The goal is to find, among 13 crystals that contain copper, a crystal with a minimum optical phonon frequency of 23 cm⁻¹. A deviation of 4 cm⁻¹ is accepted. The minimum optical phonon frequency of each candidate is computed separately with PET-OMat-S in UPET. Earlier calculations give the bulk modulus for every candidate. The following table lists them.

```
candidate              bulk modulus (GPa)
Al2Cu3Ag3 (Pmm2)                   109.17
InCu4Bi (F-43m)                     90.15
TiCu2W (P4/mmm)                    167.64
Cu5TeSe2S2 (R3m)                    71.73
Ti3Cu7Mo3 (R3m)                    159.49
KEuCu5Pd5 (Cmm2)                    92.32
Cu2Pd5 (C2/m)                      154.21
TiCdCu2S4 (I-42m)                   72.26
Al3CuIr (P3m1)                     131.57
MgCuSb (half-Heusler)               66.70
CuAgSn2 (P-6m2)                     60.09
Cu4W (I4/m)                        169.61
Co3Ni3Cu2 (P-4m2)                  184.84
```

Earlier results for crystals that contain copper show that those with a higher bulk modulus mostly have a higher minimum optical phonon frequency. This trend guides the choice of candidates.

The search begins with KEuCu5Pd5, which gives a minimum optical phonon frequency of 43 cm⁻¹.

The result exceeds the target. So we choose Cu5TeSe2S2, whose bulk modulus is lower at 71.73 GPa. Its result is 24 cm⁻¹.

This matches the target of 23 cm⁻¹ within the tolerance. It is the crystal that was sought.